Picking out one of the films with (001) faces with a given ionisation energy

The task is to find, among 10 films with (001) faces, a crystal with an ionisation energy of 8.9 eV, to within 0.2 eV, calculating one candidate at a time with HSE06@PBE in GPAW. The geometries used here come from an earlier relaxation with PBEsol. To start with, this is the band gap of each candidate from earlier calculations:

```
candidate      crystal structure                     film  band gap (eV)
LiBr(001)              rock salt                    8.1 Å          6.008
LuNbO4(001)                 P2/c                   10.4 Å          5.441
NaH(001)               rock salt                   12.0 Å          4.109
HfSO(001)                  P2_13                    8.4 Å          3.315
GeO2(001)               P4_12_12                    9.0 Å          3.795
TeO2(001)                      –   9 Å, Te at the surface          3.678
Na3PSeS3(001)                  –  14 Å, Se at the surface          3.234
TaAlO4(001)                 P2/c                    9.8 Å          4.867
MgO(001)                       –   8 Å, Mg at the surface          5.147
PbS(001)               rock salt                    8.9 Å          1.403
```

Earlier results for films with (001) faces show that a larger band gap mostly goes with a higher ionisation energy, and we use that to pick the next candidate. Beginning with GeO2(001), we get an ionisation energy of 9.4 eV. The result is too high, so a crystal with a smaller band gap comes next: HfSO(001), with a band gap of 3.315 eV. It gives 5.8 eV. Following a straight line through the last two results lands at a band gap near 3.728 eV. TeO2(001), at 3.678 eV, is the nearest remaining match, and it gives 6.2 eV. Let me sum up where we are. The rule behind the search, together with the results in hand, narrows the band gap of the crystal we need to the range from 3.678 eV to 3.795 eV. None of the remaining untried candidates sits inside it, so the search stops here. The closest value we saw was 9.4 eV, and it belongs to GeO2(001).